At which biaxial strain in the (001) plane does the volume per atom of BaSrHf2O6 (P4/mmm) come to 13.721 Å³, within 0.050 Å³? I answered this with PBEsol calculations in VASP. The settings are limited to -1.5, 0, +1.5 and +3 %, so any run has to use one of them.

The first run, at 0 %, gave 14.037 Å³. The value so far is too high. Since stretching a crystal usually gives it more volume, I moved to -1.5 %, which gave 13.716 Å³. Since this lies within the tolerance, no further runs were needed. The search took two runs in total. Interpolating between the runs, I estimate that exactly 13.721 Å³ would be reached at about -1.48 %.